Finding the strain along [1-100] under uniaxial stress at which GaIn3Te2Se2 (P3m1) reaches a given volume per atom

Calculations with PBE+D3(BJ) in GPAW 26.7.0 are used to find the strain along [1-100] under uniaxial stress that brings the volume per atom of GaIn3Te2Se2 (P3m1) to 30.96 Å³, within 0.03 Å³. Calculations are available only at the following settings: -2, -1, 0, +1 and +2 %.

At 0 %, the first run yields 30.79 Å³.

The value so far is too low. Since stretching a crystal usually gives it more volume, the next run uses +1 %, which gives 30.94 Å³.

With this value inside the tolerance, the search is complete after two runs.